Finding the biaxial strain in the (0001) plane that gives AlN (wurtzite) a chosen band gap

Sought: the biaxial strain in the (0001) plane at which AlN (wurtzite) has a band gap of 4.2 eV, within 0.1 eV. Calculations with LDA in VASP. Of all settings, only -1, 0, +1 and +2 % can be used for runs.

At 0 % the value is 4.4 eV.

The result is too high, but a single run does not give the direction. At +2 %: 4.0 eV.

The last two runs, joined by a straight line, put the target near +1.0 %. At +1 %, the closest setting available: 4.2 eV.

The search is complete after three runs, as this result lies within tolerance.